## Tuning the volume per atom of Zr2SiGeO8 (P-4m2) by biaxial strain in the (100) plane

Using LAMMPS and rigid-ion Morse, a series of runs was performed on Zr2SiGeO8 (P-4m2) to locate the biaxial strain in the (100) plane at which its volume per atom equals 25.19 Å³ within 0.04 Å³. Results can be obtained at -1.5, 0, +1.5 and +3 %, but not at intermediate or further settings.

At +1.5 %, the initial calculation yields 25.73 Å³. The result up to this point is too high. Given that stretching a crystal usually gives it more volume, the setting 0 % is taken next, and it gives 25.47 Å³. The last two runs, joined by a straight line, point to approximately -1.6 %. At -1.5 %, the closest available setting, the value is 25.20 Å³. The result is within the tolerance, so no further runs are needed. The search required three runs in total.